Which of 13 single layers has an in-plane Young's modulus of 36 N/m, within 4 N/m? The in-plane Young's modulus is calculated with WC in SIESTA, one candidate at a time. The mean nearest-neighbour distance of every candidate is already known from earlier calculations. The table lists these values.

| candidate | mean nearest-neighbour distance (Å) |
|---|---|
| FeI2 | 2.80 |
| VS2 | 2.35 |
| FeCl2 | 2.44 |
| BP | 1.88 |
| BN | 1.46 |
| WTeSe | 2.62 |
| GeSnSe4 | 2.63 |
| BSb | 2.16 |
| TiSe2 | 2.56 |
| BAs | 1.96 |
| MnCl2 | 2.52 |
| ReSeS | 2.45 |
| WSeS | 2.46 |

For single layers, earlier results link mean nearest-neighbour distance and in-plane Young's modulus: where the mean nearest-neighbour distance is larger, the in-plane Young's modulus is mostly lower. This trend guides the choice.

1. The first candidate is BAs, with an in-plane Young's modulus of 112 N/m.
2. The result is too high. With a larger mean nearest-neighbour distance of 2.44 Å, FeCl2 is next and gives 42 N/m.
3. A straight line through the last two points reaches the target at a mean nearest-neighbour distance near 2.48 Å. Closest among the rest is WSeS, with 2.46 Å, giving 130 N/m.
4. The result for WSeS moved away from the target, against the rule of thumb. So the mean nearest-neighbour distance is not all that counts, and the search goes on. Since the result is too high, FeI2 comes next. Its mean nearest-neighbour distance of 2.80 Å is larger. The calculation gives 37 N/m.

That meets the tolerance. The search ends here after four runs.